Which biaxial strain in the (010) plane sets the density of ZrTiN2 (Cmmm) to a given value

For ZrTiN2 (Cmmm), I searched for the biaxial strain in the (010) plane that gives a density of 6.30 g/cm³ within 0.01 g/cm³, using r2SCAN in VASP 6.6.1. There are no runs outside -1, -0.5, 0, +0.5 and +1 %, so intermediate settings cannot be checked.

Starting at +0.5 % gives 6.34 g/cm³.

The value so far is too high. Since stretching a crystal usually lowers its density, the next setting to try is +1 %, which gives 6.30 g/cm³. The target was 6.30 g/cm³, and this result is within the tolerance, which ends the search.